The aim is to find the share of Pd replaced by Ir for which Pd3PtSi2Ge2 (Pm) has a density of 9.647 g/cm³, to within 0.200 g/cm³. Calculations with PBEsol, carried out in GPAW, serve this purpose. Results can be obtained at 0, 33.3, 66.7 and 100 %, and at no other settings.

The first run, at 100 %, gives 13.512 g/cm³. A result above the target at the outermost setting leaves only one direction open for the search. The calculation proceeds to 66.7 %, which gives 12.258 g/cm³. The direction of the last step was correct, but its size was insufficient, so a run at 0 %, beyond the previous setting, follows. It gives 9.699 g/cm³. This agrees with the target within the tolerance, so no further calculation is required.

The following table summarizes all runs in the order in which they were performed.

```
share replaced (%)  density (g/cm³)
100                          13.512
66.7                         12.258
0                             9.699
```